At what strain along [100] under uniaxial stress does TaNbAsP (Imm2) reach a density of 9.58 g/cm³, to within 0.01 g/cm³? I run PET-MAD-S 1.6 calculations in UPET 0.3.1 to answer that. The available runs cover -3, -1.5, 0, +1.5 and +3 %, with nothing in between.

The first run, at +3 %, gives 9.34 g/cm³. So far the value comes out too low. I choose +1.5 % next because stretching a crystal usually lowers its density, and it gives 9.41 g/cm³. From the last two runs, a linear estimate gives about -2.1 %. The nearest available setting is -1.5 %, and there I get 9.52 g/cm³. A straight line through the last two results points to about -3.1 %. I run -3 %, the closest setting available, and it gives 9.58 g/cm³. This meets the target 9.58 g/cm³ within the tolerance, so no further runs are needed.